We want the strain along [001] under uniaxial stress at which Zn5Te4Se (Cm) has a band gap of 1.091 eV, to within 0.009 eV. To find it we run LDA in SIESTA at several settings. Only 0, +1, +2 and +3 % are available as settings for a run.

A first calculation at 0 % yields 1.144 eV. Because the first run already used an extreme setting and its value was too high, the search can only move in one direction. We tried +2 % next, which gives 1.030 eV. Drawing a straight line through the last two points puts the target near +0.9 %. So we go to +1 %, which gives 1.090 eV. The result lies within the tolerance, and we stop the search at this point.